Finding the pressure at which BaTiO3 (P4mm) reaches a wanted density

This search targets a density of 6.072 g/cm³ (within 0.020 g/cm³) for BaTiO3 (P4mm), varying the pressure. All runs use SCAN in GPAW 26.7.0. Runs can be performed at 0, 2, 4 and 8 GPa, but not at any intermediate setting.

A first run at 0 GPa gives 5.921 g/cm³. Given that pressure raises the density, we step from a result that is too low to 4 GPa. There we find 6.134 g/cm³.

Fitting a straight line to the last two runs gives about 2.8 GPa. Running at 2 GPa, the nearest setting, yields 6.063 g/cm³. That result meets the target of 6.072 g/cm³ within the tolerance, and we stop after three runs.